The task is to find the share of Al replaced by In at which the estimated Vickers hardness of Al6SbAs3P2 (Cm) reaches 4.0 GPa, within 0.1 GPa. Each run is a PBE calculation in the unnamed plane-wave code. The set of permitted settings is limited to 16.7, 66.7, 83.3 and 100 %.

The initial run is made at 16.7 % and gives 5.4 GPa.

With the first run at an end of the range and its value too high, only one direction is left to explore. The workflow continues with 83.3 %: 4.1 GPa. The result matches the target 4.0 GPa within the tolerance, so no further runs are needed.